Which of 11 crystals of three elements has an effective electron mass of 0.236 mₑ, within 0.020 mₑ? To answer this, we run PBE+D3(BJ) calculations in VASP 6.6.1, one candidate at a time. From earlier calculations, I already know the minimum direct gap of every candidate:

```
candidate,minimum direct gap (eV)
PbBi6S10 (R-3m),0.565
GaIn3Se4 (P2_1/m),0.389
Zr4SeS7 (P3m1),0.994
Hf3Se2S4 (P-3m1),1.327
CaSnO2 (P4mm),1.751
MgSnO3 (P4mm),1.341
ZnSn7O8 (Cm),0.968
ZrPtS4 (P3m1),1.157
In2Cd2O5 (P-3m1),0.620
AsPS3 (C2/m),0.756
SbSBr (Pnma),1.802
```

Earlier results for crystals of three elements show that those with a larger minimum direct gap mostly have a larger effective electron mass. I use this to guide the choice.

The search opens with Zr4SeS7, which gives 0.578 mₑ.

To bring the result down, we look for a crystal with a smaller minimum direct gap. GaIn3Se4, at 0.389 eV, gives 0.077 mₑ.

A straight line through the last two results places the target at a minimum direct gap of about 0.581 eV. Of the remaining candidates, PbBi6S10 comes closest (0.565 eV), and it gives 0.230 mₑ.

This ends the search: PbBi6S10 gives 0.230 mₑ, close enough to the target, after three runs.